The aim is to find the share of Cl replaced by Br that brings the longitudinal speed of sound of Cs2SnCl6 (Fm-3m) to 2.09 km/s within 0.01 km/s. We calculate this with PBEsol in VASP. We compute this quantity only at 0, 33.3, 66.7, 83.3 and 100 %.

At 100 %, the calculation yields 2.06 km/s. The search starts at one end of the range, where the value turns out too low. The remaining settings all lie on one side, and the run with 83.3 % returns 2.10 km/s. This result lies within the tolerance, and the search ends.